# Choosing the share of Lu replaced by Sc at which LuMg (CsCl type) attains a required lattice parameter a

For LuMg (CsCl type), which share of Lu replaced by Sc gives a lattice parameter a of 5.1482 Å, within 0.0080 Å? We answer this with calculations in VASP, using PBEsol. Runs are possible at 0, 33.3, 66.7 and 100 % and at no other settings.

We begin at 0 %, which gives 5.1963 Å.

With the first setting already at the limit of the range and its result too high, every remaining candidate lies on one side. Next in line is 66.7 %, with a result of 5.0896 Å.

From the last two runs, a linear estimate places the target near 30 %. The run at 33.3 %, the nearest available, yields 5.1438 Å.

The value lies inside the tolerance, so the search finishes with three runs.